### A crystal with the chosen minimum direct gap among crystals of space group I-4m2

I am looking for a crystal among 15 crystals of space group I-4m2 whose minimum direct gap is 0.67 eV, within 0.10 eV. Each candidate is calculated in turn with PBE in ABINIT 10.8.3.

The volume per atom of each candidate is known from earlier calculations and is listed below.

| candidate | volume per atom (Å³) |
|---|---|
| ZrHfSi2O8 | 11.076 |
| VInSi2O8 | 10.423 |
| YTaO4 | 14.926 |
| ScSnSe2I | 34.172 |
| YNbSi2O8 | 11.294 |
| Zn3Te2S | 26.210 |
| HfTiO4 | 12.950 |
| GeSnO4 | 12.541 |
| GaB2P3 | 14.452 |
| Zn2CdS3 | 22.029 |
| Al3Sb2P | 26.724 |
| AlGa2As2P | 22.682 |
| ScVSi2O8 | 10.132 |
| Zn2CdSe3 | 25.534 |
| Sc2GeTe2Se2 | 26.463 |

Earlier results for crystals of space group I-4m2 show that those with a larger volume per atom mostly have a smaller minimum direct gap. This guides the choice of the next candidate.

Starting with YTaO4, the minimum direct gap is 3.13 eV.

Too high, so I pick Al3Sb2P, whose volume per atom is larger at 26.724 Å³. Its result is 0.84 eV.

Above target. The next choice is ScSnSe2I, with a larger volume per atom of 34.172 Å³, giving 0.71 eV.

That matches the target of 0.67 eV, and the search stops after three runs.